Which of 12 crystals of four elements has a minimum direct gap of 4.872 eV, within 0.200 eV? To find out, the minimum direct gap is calculated with r2SCAN in VASP 6.6.1 for one candidate at a time.

As a starting point, earlier calculations supply the formation energy of each candidate, summarised below.

```
candidate    structure  formation energy (eV/atom)
Ag3Bi2SbSe6      P-3m1                       -0.28
CsRbTl2Cl6       F-43m                       -1.52
ZrSi2GeO8           Cm                       -2.63
AlGaIn6Te8        Amm2                       -0.40
Lu3GeN3O2         Fmm2                       -2.06
Cs2NaLaCl6      P4/mmm                       -2.42
CdCu2SiTe4        Ama2                       -0.21
GeSnTeSe          P4mm                       -0.21
Zn6TeSe3S2          Pm                       -0.81
ZrSn2Pb3O9          Cm                       -2.01
LaTa2AlS8           C2                       -1.27
NaLaHf2O6         Imm2                       -3.62
```

We know from earlier results that, within crystals of four elements, a higher formation energy usually comes with a smaller minimum direct gap, and we let this guide the choice.

Starting with Lu3GeN3O2, we obtain a minimum direct gap of 3.099 eV. The result lies below the target, and we therefore turn to a crystal with a lower formation energy: ZrSi2GeO8, whose formation energy is -2.63 eV/atom. It gives 4.850 eV. This value lies within the tolerance of the target, so this crystal is the one we were looking for.